**Finding the strain along [100] under uniaxial stress that gives Ti2NbN3 (Immm) a target mean nearest-neighbour distance**

We want to find the strain along [100] under uniaxial stress at which Ti2NbN3 (Immm) has a mean nearest-neighbour distance of 2.1241 Å, give or take 0.0007 Å. The runs use PBE in VASP. You can choose from -1.5, -0.75, 0, +0.75 and +1.5 %. Other settings cannot be run.

To begin, we calculate at 0 %. The result is 2.1281 Å.
We know that stretching a crystal usually moves its atoms apart. With the current value too high, the workflow steps to -0.75 % and obtains 2.1246 Å.
Since the value is within the tolerance, the workflow stops at this point.